Search over strain along [110] under uniaxial stress for a set uniaxial stress in Li3Sb (Fm-3m)

This entry looks for the strain along [110] under uniaxial stress at which Li3Sb (Fm-3m) has a uniaxial stress of 1.0 GPa, within 0.1 GPa. The runs use PBEsol in ABINIT 10.8.3. Calculations can be run at -1.6, -0.8, +0.8 and +1.6 % and at no other settings.

The first calculation is done at +0.8 %. It gives 0.5 GPa. A value that is too low calls for a change of setting. It is known that more stretching needs more tensile stress. This points to +1.6 %. With +1.6 %, the value is 1.0 GPa. That is within the allowed distance from 1.0 GPa. The search is complete.